**Matching a target net spin moment per atom within crystals that contain palladium**

This search covers 9 crystals that contain palladium. It looks for a net spin moment per atom of 0.59 μB, within 0.03 μB. Each run is an LAK calculation in VASP for a single candidate. The calculations used structures relaxed earlier with PBE. Input data: the density of states near the Fermi level of each candidate, from earlier calculations.

```
candidate  structure  DOS within 0.2 eV of the Fermi level (states/eV per atom)
CoPd         WC type                                                       0.94
NiPd         WC type                                                       1.02
MnPdAs         P-62m                                                       0.28
MnCoPd2         Pmmm                                                       0.64
Ni7Pd          Fm-3m                                                       0.92
MnFePd5Pt       Pmmm                                                       0.54
NiPd          P4/mmm                                                       1.12
CoNi2Pd        F-43m                                                       0.81
NiPd       CsCl type                                                       0.93
```

For crystals that contain palladium, earlier results link the density of states near the Fermi level to the net spin moment per atom. A higher density of states near the Fermi level mostly means a smaller net spin moment per atom. Candidates are chosen accordingly. The search starts with Ni7Pd. The calculated net spin moment per atom is 0.76 μB. Since the value is too high, NiPd (WC type) follows. Its density of states near the Fermi level of 1.02 states/eV per atom is higher. The calculation gives 0.60 μB. This crystal matches the target of 0.59 μB. The search is complete after two runs.